We searched for the pressure that brought the density of YZrPt4 (F-43m) to 15.74 g/cm³, within 0.05 g/cm³, using PBEsol calculations in GPAW 26.7.0. The available settings were 0, 5, 10 and 15 GPa, and no runs were made at other values.

The first run, at 0 GPa, gave 15.04 g/cm³.

Because pressure raises the density, a value that was too low pointed towards 5 GPa. The run at 5 GPa gave 15.39 g/cm³.

A linear estimate from the last two runs put the target at about 10.0 GPa, so we ran at 10 GPa, the closest setting available. It gave 15.72 g/cm³.

That result was close enough to 15.74 g/cm³, so the search stopped after three runs.